We look for a crystal among 8 crystals of three elements with a mean nearest-neighbour distance of 2.5577 Å, to within 0.0300 Å. Each candidate is calculated separately, using PET-OMAD-S in UPET 0.3.1. Each candidate's mean atomic mass is known in advance. The values are:

```
candidate  structure  mean atomic mass (u)
Nb2Pb2O7       Fd-3m                 64.75
CuPtSn2         Pnnm                124.01
Sc5InN6         C2/m                 35.30
TaNbSb2           Cm                129.34
VCu3O4         I-42m                 38.20
Ga4As3P        P-43m                 66.83
Zr3Hf2C5        R-3m                 69.07
RbLiI2        P4/mmm                 86.55
```

Among crystals of three elements, a higher mean atomic mass has mostly gone with a larger mean nearest-neighbour distance in earlier results, and the search uses this to choose the next candidate. Our first calculation, for Nb2Pb2O7, gives a mean nearest-neighbour distance of 2.0854 Å. Since the value is too low, we pick RbLiI2, whose mean atomic mass is higher at 86.55 u. The calculation gives 3.4114 Å. A straight line through the last two results puts the target at a mean atomic mass of about 72.51 u. Of the candidates left, Zr3Hf2C5 comes nearest (69.07 u), and it gives 2.3175 Å. After three runs, the workflow stops without finding a suitable crystal. The earlier results and the search rule point to a mean atomic mass between 69.07 u and 86.55 u. No candidate left to try lies in that interval, and the nearest value we obtained was 2.3175 Å, for Zr3Hf2C5.